### Screening crystals of space group P3m1 for a target minimum optical phonon frequency

The task here is to pick out, from 11 crystals of space group P3m1, one with a minimum optical phonon frequency of 46 cm⁻¹ to within 2 cm⁻¹. The minimum optical phonon frequency is calculated one crystal after another, using PBE+D3(BJ) in GPAW. We already have the bulk modulus for all candidates from earlier calculations:

```json
[
  {"candidate": "RhAsI", "bulk modulus (GPa)": 57.9},
  {"candidate": "Al3As2P", "bulk modulus (GPa)": 78.0},
  {"candidate": "Mo4Te3Se4S", "bulk modulus (GPa)": 54.2},
  {"candidate": "Zr2SeS3", "bulk modulus (GPa)": 39.7},
  {"candidate": "GaIn3Te4", "bulk modulus (GPa)": 25.0},
  {"candidate": "LaInTe3", "bulk modulus (GPa)": 30.6},
  {"candidate": "CuAsPCl", "bulk modulus (GPa)": 49.9},
  {"candidate": "Ga3InSe2S2", "bulk modulus (GPa)": 31.9},
  {"candidate": "Al2SeS", "bulk modulus (GPa)": 32.5},
  {"candidate": "Be2SbI", "bulk modulus (GPa)": 29.2},
  {"candidate": "TiSnSe4", "bulk modulus (GPa)": 34.7}
]
```

For crystals of space group P3m1, previous results show the minimum optical phonon frequency is mostly higher where the bulk modulus is higher. We use this to pick the next candidate. Candidate 1 is TiSnSe4, with a minimum optical phonon frequency of 22 cm⁻¹. Too low. Going to a higher bulk modulus, I picked CuAsPCl (49.9 GPa), which gives 47 cm⁻¹. So this crystal is the one, and no further candidates need checking.